**BP (wurtzite): solving for the pressure at a given volume per atom**

Find the pressure for which the volume per atom of BP (wurtzite) is 11.49 Å³, to within 0.02 Å³. The volume per atom comes from PBEsol calculations in ABINIT 10.8.3. The available settings are 0, 1.5, 3 and 6 GPa. There are no runs at any other setting.

First run, at 0 GPa: 11.58 Å³. The value so far is too high. Since pressure lowers the volume per atom, the next setting to try is 3 GPa, on the side that this points to. It gives 11.38 Å³.

A linear estimate from the last two runs gives about 1.4 GPa. The closest available setting is 1.5 GPa, and it gives 11.48 Å³. Inside the tolerance. The search finishes after three runs.

All runs so far, in the sequence in which they were made, are collected below.

| pressure (GPa) | volume per atom (Å³) |
|---|---|
| 0 | 11.58 |
| 3 | 11.38 |
| 1.5 | 11.48 |